We had 11 crystals of the Cu3Au type that contain nickel and wanted one with an elastic constant C11 of 321 GPa, give or take 3 GPa. Each candidate took its own SevenNet-l3i5 calculation in SevenNet, one after the other.

The table below gave the volume per atom for every candidate, taken from earlier calculations.

\begin{tabular}{lr}
\hline
candidate & volume per atom (Å³) \\
\hline
Ni3Pd & 12.1 \\
Ni3Sb & 12.9 \\
Ni3Si & 10.7 \\
Ni3Sn & 12.9 \\
FeNi3 & 11.1 \\
ZrNi3 & 13.2 \\
TiNi3 & 11.7 \\
Ni3Pt & 12.2 \\
CoNi3 & 10.8 \\
GaNi3 & 11.4 \\
MnNi3 & 11.3 \\
\hline
\end{tabular}

Among crystals of the Cu3Au type that contain nickel, earlier results showed a larger volume per atom mostly going with a lower elastic constant C11, and that guided which candidate we picked. We picked ZrNi3 to start with, and it came out at 260 GPa. Since the result was below the target, we moved to a smaller volume per atom and took GaNi3 (11.4 Å³), which gave 241 GPa. For GaNi3 the value went the wrong way, which showed that volume per atom did not tell the whole story. The search continued. To bring the value up, the next pick had a smaller volume per atom. It was CoNi3, whose volume per atom was 10.8 Å³, and the result was 322 GPa. That result met the target, and we were done after three runs.